I had 14 crystals that contain nitrogen and wanted one with a minimum direct gap of 2.19 eV, give or take 0.10 eV. Using revPBE+D3(BJ) in CP2K, I calculated the minimum direct gap for one candidate after another. The structures themselves come from an earlier relaxation with PBEsol. For every candidate, the mean atomic mass is already known:

```
candidate          mean atomic mass (u)
Al4GaInN6 (P3m1)                   31.4
AlIn2BN4 (I-4)                     40.4
GaSb4N5 (R3m)                      62.7
Si3N4 (P6_3/m)                     20.0
Si3GeSn2N8 (Pm)                    36.2
AlIn2N3 (I-4m2)                    49.8
AlGa2In3N6 (P3m1)                  49.6
BaSr3Si4N8 (Cm)                    39.0
ZnGeN2 (Pna2_1)                    41.5
GaInN2 (Cm)                        53.1
GaAlN2 (Pm)                        31.2
Si3Ge3N8 (R3)                      29.6
Li4HN (I4_1/a)                      7.1
Li2SnN2 (P-3m1)                    32.1
```

In earlier results for crystals that contain nitrogen, a higher mean atomic mass is mostly paired with a smaller minimum direct gap. I used that pattern to decide which candidate to try.

The search opens with AlIn2BN4, whose minimum direct gap turns out to be 1.62 eV. Falling short of the target, I turned to a crystal with a lower mean atomic mass, Si3GeSn2N8 at 36.2 u. It gives 2.23 eV. This crystal fits the target of 2.19 eV, and I stopped there after two runs.